For GaInS2 (single layer), the strain along a shortest lattice vector under uniaxial stress is sought at which the band gap comes to 3.38 eV (within 0.01 eV). Calculations with PBE0@PBE in GPAW were used for this. Prior to these calculations, the geometries were relaxed using another method, PBE. It should be kept in mind that calculations are possible at -0.5, 0, +0.5 and +1 % and at no other settings.

The initial run was done at +0.5 % and yields 3.34 eV.

Too low a value is obtained. To find the direction, a further run was made at -0.5 %, with a result of 3.42 eV.

A straight line through the last two runs reaches the target at about 0.00 %. The nearest available setting is 0 %, which gives 3.38 eV.

With this, the tolerance is satisfied and the search was stopped.